This search goes through 13 crystals that contain zirconium looking for a minimum direct gap of 4.33 eV within 0.10 eV. The minimum direct gap of each candidate comes from a separate r2SCAN calculation in VASP. Each candidate's mean nearest-neighbour distance is known from previous calculations and is listed below.

| candidate | mean nearest-neighbour distance (Å) |
|---|---|
| CaZrAl2O6 (R32) | 1.9331 |
| Zr3HfO8 (P-42m) | 2.0629 |
| BaZrGa2O6 (P4/mmm) | 2.0597 |
| ZrHf3O8 (R-3m) | 2.1777 |
| ZrHfS4 (R-3m) | 2.5490 |
| ZrTiO4 (I-4m2) | 1.9858 |
| Ba4ZrHf3S12 (P-1) | 2.6504 |
| Zr2HfS6 (P-3m1) | 2.5554 |
| Sr3Zr2HfO9 (P4/mmm) | 2.2335 |
| Sr3Zr2O7 (I4/mmm) | 2.2016 |
| ZrSnS4 (P-4m2) | 2.5613 |
| BaZrHfSnO6 (I-4) | 2.2046 |
| Ba3Zr2O7 (I4/mmm) | 2.2638 |

Previous results for crystals that contain zirconium show minimum direct gap mostly decreasing as mean nearest-neighbour distance increases, so the candidates are chosen with that in mind. To begin, we calculate Ba4ZrHf3S12 and obtain 1.50 eV. We need to go up, so we try BaZrHfSnO6, whose mean nearest-neighbour distance of 2.2046 Å is smaller. The calculation gives 3.07 eV. Since we fell short, the next choice is ZrTiO4, with a smaller mean nearest-neighbour distance of 1.9858 Å. Its result is 2.94 eV. The result for ZrTiO4 moved away from the target, against the rule of thumb, so mean nearest-neighbour distance is clearly not the only thing that matters. We need to go up, so we try CaZrAl2O6, whose mean nearest-neighbour distance of 1.9331 Å is smaller. The calculation gives 4.23 eV. That matches 4.33 eV within the tolerance, so this crystal is the one, found after four runs.